Among 13 crystals of space group Immm, a crystal with a density of 5.81 g/cm³, within 0.40 g/cm³, was sought. Candidates were calculated one after another with PET-OMat-S in UPET. For all candidates, the mean atomic mass had been known in advance:

| candidate | mean atomic mass (u) |
|---|---|
| NiRu3 | 90.5 |
| Nb2CrCN2 | 46.3 |
| Lu2WMoO8 | 63.1 |
| Sn3SeS2 | 83.2 |
| Mg3RuC4 | 27.8 |
| PdPt2 | 165.5 |
| K5NaMnCl8 | 37.1 |
| Cu3BrCl2 | 56.9 |
| Zn2SnO3 | 49.6 |
| HfTa2C3 | 96.1 |
| Pb3Se2S | 135.3 |
| Zr2HfN3 | 67.2 |
| NiIr2Si6 | 68.0 |

In earlier results for crystals of space group Immm, those with a higher mean atomic mass had mostly shown a higher density. The candidates were selected on this basis.

1. NiRu3 was calculated first and gave 11.33 g/cm³.
2. Since the value was above the target, the search moved to a lower mean atomic mass with K5NaMnCl8, at 37.1 u, which gave 1.95 g/cm³.
3. The linear estimate from the last two results pointed to a mean atomic mass of about 59.1 u, and Cu3BrCl2, whose mean atomic mass was 56.9 u, came closest of the remaining crystals. It gave 5.37 g/cm³.
4. Following a straight line through the two latest results, the target lay at a mean atomic mass of about 59.4 u. Lu2WMoO8, at 63.1 u, was the nearest of those left and gave 8.07 g/cm³.

The search was stopped at this point. Judged by the results and by the rule behind the search, the crystal sought should have had a mean atomic mass from 56.9 u to 63.1 u. None of the untried candidates lay within these bounds. The closest value recorded, 5.37 g/cm³, belonged to Cu3BrCl2.